At what share of Ge replaced by Sn does the mean nearest-neighbour distance of SiGe3 (R3m) reach 2.4790 Å, within 0.0100 Å? We answer this with vdW-DF-C09 calculations in SIESTA. Runs are limited to 0, 33.3, 66.7, 83.3 and 100 %, and no intermediate settings are available.

The initial calculation at 66.7 % yields 2.6345 Å. Because this is above the target and one run cannot show the trend, a second run at 33.3 % is needed. It yields 2.4817 Å. The result is within the tolerance of the target value, so no further runs are needed.